This example shows how to search 10 crystals of space group I-42d that contain oxygen for a band gap of 4.46 eV, to within 0.20 eV, by calculating the band gap of one candidate at a time with HSE06@PBE in GPAW. Before these calculations, the crystal structures were relaxed with a different method, PBE.

We can make use of the mean atomic mass, which is known for every candidate and given in this table.

```
candidate,mean atomic mass (u)
SnO2,50.2
RbPH2O4,22.8
ZnBeO2,26.6
MgZnO2,30.4
Cd2SiO4,45.3
Zn2SiO4,31.8
Mg2SiO4,20.1
LiBO2,12.4
AgBO2,37.7
SiO2,20.0
```

A helpful pattern from earlier results on crystals of space group I-42d that contain oxygen is that a higher mean atomic mass usually comes with a smaller band gap. We follow it when choosing.

1. We start with Cd2SiO4, whose band gap comes out as 3.06 eV.
2. That falls short of the target, so we choose a candidate with a lower mean atomic mass, namely AgBO2 at 37.7 u. The calculation gives 2.76 eV.
3. Against the rule of thumb, AgBO2 takes us further from the target. This shows that mean atomic mass is not the only thing that matters, but we continue. Since the value is too low, we look for a lower mean atomic mass. ZnBeO2 has 26.6 u, and its result is 4.44 eV.

The result is near enough to 4.46 eV, and this crystal is the one we wanted.